Which pressure gives Ru (hcp) the wanted density

This entry records a search over pressure for Ru (hcp). The target is a density of 12.53 g/cm³, within 0.03 g/cm³, and each run is a PW91 calculation in GPAW. The available runs cover 0, 4, 8 and 16 GPa and nothing in between.

I start at 0 GPa and get 12.20 g/cm³. With the value too low, I used what is known from physics: pressure raises the density. That pointed me to 8 GPa, and the run gave 12.51 g/cm³. That is within the tolerance, so I ended the search here after two runs.